We look for the pressure that brings the volume per atom of HfRh3 (Cu3Au type) to 14.340 Å³, to within 0.030 Å³, calculating with r2SCAN in VASP 6.6.1. Only the settings 0, 4, 8 and 12 GPa were available for the calculations.

We start at 0 GPa, which gives 14.974 Å³. The value so far is too high. Since pressure lowers the volume per atom, the next setting should lie on the side that corrects this, so we try 4 GPa, which gives 14.738 Å³. The straight line through the last two points meets the target at roughly 10.7 GPa. At 12 GPa, the closest available setting, the result is 14.320 Å³. With this result inside the tolerance, we can stop the search.